**Finding the strain along [110] under uniaxial stress that gives Ge3N4 (I-43d) a chosen density**

Here the strain along [110] under uniaxial stress serves as the setting to be tuned. The goal is a density of 5.455 g/cm³ for Ge3N4 (I-43d), within 0.006 g/cm³, as calculated with MACE-MPA-0 in MACE 0.3.16. The available runs cover the settings -2.4, -1.2, 0, +1.2 and +2.4 %. No other setting can be run.

The search begins at 0 %, which gives 5.514 g/cm³. It is known that stretching a crystal usually lowers its density. With the current value too high, this fixes the side on which the next setting lies. The run at +2.4 % gave 5.454 g/cm³. With this result, the target of 5.455 g/cm³ is met within the tolerance. The search is complete.